At which biaxial strain in the (001) plane does the mean nearest-neighbour distance of SiGeSn2 (Pmm2) reach 2.5447 Å, within 0.0008 Å? This question is answered by calculations with GFN1-xTB in tblite. Each run must use one of the following settings: -0.75, 0, +0.75 and +1.5 %.

A first calculation is made at 0 %. The result is 2.5397 Å.

The value obtained so far is too low. Since stretching a crystal usually moves its atoms apart, the next run uses +1.5 %, which gives 2.5502 Å.

From the last two runs, a linear estimate gives about +0.71 %. The next run is made at +0.75 %, the setting closest to it, with the result 2.5450 Å.

This result lies within the tolerance of the target, and the search ends here.